Search over biaxial strain in the (010) plane for a chosen volume per atom of ZrHfTi2Si4 (Pm)

The target was a volume per atom of 15.775 Å³ for ZrHfTi2Si4 (Pm), within 0.030 Å³, reached by varying the biaxial strain in the (010) plane. The calculations used PBEsol in VASP. Runs were possible only at 0, +1, +2 and +3 %.

The search started at +1 %, which gave 15.960 Å³.
The value so far was too high. Since stretching a crystal usually gives it more volume, the next run used 0 %, which gave 15.764 Å³.
As this lay within the tolerance, the search stopped here, having used two runs.